The volume per atom of PtS2 (CdI2 type) depends on the biaxial strain in the (0001) plane. The aim is a value of 16.45 Å³, within 0.01 Å³. The runs use LDA in GPAW. Calculations are available only at -1.6, -0.8, 0, +0.8 and +1.6 %.

The starting point is -1.6 %. There the value is 16.41 Å³.

A result that is too low calls for a change of setting. The change is chosen because stretching a crystal usually gives it more volume. -0.8 % is taken next. It yields 16.45 Å³.

This is within the tolerance. The search ends here.